Calculations with r2SCAN in VASP 6.6.1 determine the pressure at which the density of Pd (fcc) comes to 11.81 g/cm³, within 0.02 g/cm³. Runs are available only at 0, 1.5, 3, 4.5 and 6 GPa.

The run at 1.5 GPa comes first and gives 11.91 g/cm³. It is known that pressure raises the density. The value so far being too high, 0 GPa was chosen next and gave 11.81 g/cm³. This meets the target of 11.81 g/cm³ within the tolerance, and the search stops after two runs.